Using FLEUR and PBE, we look for the biaxial strain in its plane at which the calculated density of states near the Fermi level of NiSe (single layer) equals 1.11 states/eV per atom, allowing a deviation of 0.01 states/eV per atom. For this task, the runs have been set up at 0, +1, +2 and +4 % and at no other settings.

A first run at 0 % gives a value of 1.27 states/eV per atom. Since the first run already sat at an end of the range and came out too high, the search can only move the other way. +2 % gives 1.18 states/eV per atom. If we draw a straight line through the two most recent results, it meets the target near +3.6 %. We therefore run at +4 %, the closest setting we can use, and get 1.11 states/eV per atom. This result is within the tolerance, which completes the search.